## Screening crystals that contain hafnium for a given density of states near the Fermi level

This search runs through 9 crystals that contain hafnium one at a time, calculating the density of states near the Fermi level with BLYP in VASP, until one gives 0.83 states/eV per atom within 0.02 states/eV per atom.

The table lists the mean nearest-neighbour distance of every candidate, taken from earlier calculations.

```
candidate	mean nearest-neighbour distance (Å)
HfW2N (Cmmm)	2.19
HfMo2N (Cmmm)	2.18
HfWO4 (Cmmm)	2.06
HfTiSi (P-62m)	2.69
Hf3TiN4 (Pmmm)	2.25
HfAl3 (I4/mmm)	2.82
HfMoCN (R3m)	2.22
HfTa3C4 (P4/mmm)	2.27
ZrHfCN (P4/mmm)	2.33
```

Among crystals that contain hafnium, a larger mean nearest-neighbour distance has mostly gone with a lower density of states near the Fermi level in earlier results. The search uses this as a guide.

The calculation for HfW2N comes first and yields 0.72 states/eV per atom. Since the value is below the target, the search moves to a smaller mean nearest-neighbour distance. HfWO4, at 2.06 Å, yields 0.83 states/eV per atom. The search ends with this crystal.